Finding a target formation energy among crystals that contain niobium

We search 11 crystals that contain niobium for a formation energy of −1.49 eV/atom within 0.10 eV/atom, running PBE in VASP 6.6.1 for one candidate after another. The mean atomic mass of each candidate is already known:

```
candidate    structure  mean atomic mass (u)
HfTi2NbO8           Pm                    41
BaNbAsO6          P312                    45
LuNbSiGeO8       I-4m2                    41
Nb2V3C5         I4/mmm                    40
SrLiLaNb3O9       P3m1                    44
YNb2V4Sn6         C222                    92
NbAlNiCu          P4mm                    61
NbCo3Rh3W        P-4m2                    95
NbSeO             Cmmm                    63
Zr2TiNbSi4        Pmmm                    54
Hf2TiNbSi8        Pmm2                    60
```

Among crystals that contain niobium, a higher mean atomic mass has mostly gone with a higher formation energy in earlier results. The search uses this to pick candidates. The search begins with SrLiLaNb3O9, whose formation energy is −2.76 eV/atom. The result is below the target. We move to a higher mean atomic mass and try NbSeO (63 u), which gives −1.50 eV/atom. With this result, the sought crystal is found and the search is complete.